To find the strain along [001] under uniaxial stress at which SiO2 (rutile) has a mean nearest-neighbour distance of 1.7811 Å (within 0.0010 Å), I ran a series of PBEsol calculations with VASP. We can run the calculation at 0, +0.75, +1.5 and +2.25 % and at no other setting.

The first run, at 0 %, gives 1.7680 Å.
Because stretching a crystal usually moves its atoms apart, a result that is too low points toward +1.5 %. Running that setting gives 1.7815 Å.
That meets the target within the tolerance, so we can stop here.